Here is the question. Which of these 10 crystals of space group Pbcn has a band gap of 5.592 eV, within 0.100 eV? We calculate the band gap one candidate at a time, with RPBE in SIESTA 5.4.2. All structures had already been relaxed with PBEsol. The values here were calculated on those structures.

We do know the mean atomic mass of every candidate. The table lists it:

```
candidate  mean atomic mass (u)
Ga2O3                     37.49
SnO2                      50.24
TiO2                      26.62
W2C                      126.56
Al2O3                     20.39
Y2O3                      45.16
ZnSe2O5                   37.91
In2O3                     55.53
Sc2O3                     27.58
ZnS2O5                    26.19
```

We can lean on earlier results for crystals of space group Pbcn. In those, the band gap is mostly smaller where the mean atomic mass is higher. So we pick candidates with that in mind.

1. We calculate Ga2O3 first and get 2.609 eV.
2. Too low. We move to Al2O3, whose mean atomic mass is lower at 20.39 u. That gives 5.631 eV.

That result falls inside the tolerance. The search ends here with this crystal, after two runs.